The aim was an in-plane Young's modulus of 44.3 N/m for PbSnS2 (single layer), to within 0.1 N/m, by adjusting the share of S replaced by Se. The calculations used PET-MAD-S 1.6 in UPET 0.3.1. Runs are possible at 0, 25, 50, 75 and 100 % and at no other settings.

At 100 %, the calculation gives 43.2 N/m. With the first run at the end of the available range giving a value that is too low, all remaining settings lie on one side of it. Of these, 50 % is tried next and gives 44.1 N/m.

Still short of the target, though moving the right way. A run further along, at 0 %, gave 45.5 N/m. Between 0 % and 50 % the target is crossed, so I chose 25 % within that interval. The result was 44.4 N/m. With the result inside the tolerance, the search stops at this point.